VSn4SeS9 (P3m1): finding the biaxial strain in the (0001) plane that gives a target maximum atomic spin moment

We sought the biaxial strain in the (0001) plane at which the maximum atomic spin moment of VSn4SeS9 (P3m1) reaches 1.27 μB, within 0.01 μB. The maximum atomic spin moment was calculated with PBE+D3(BJ) in GPAW. Only -2.4, -1.2, 0, +1.2 and +2.4 % are available as settings for the runs.

The first run, at 0 %, gives 1.19 μB. Since the result is too low, we tried -2.4 % to see the trend. It gives 1.13 μB. A straight line through the last two runs reaches the target at about +3.2 %. The nearest available setting is +2.4 %, which gives 1.33 μB. A straight line through the last two runs points to about +1.0 %. The run at +1.2 %, the nearest setting, gives 1.26 μB. This is within the tolerance, and the search ends.

We list the runs in the table below. They appear in the order in which they were made.

```
strain (%)	max. spin moment of an atom (μB)
0	1.19
-2.4	1.13
2.4	1.33
1.2	1.26
```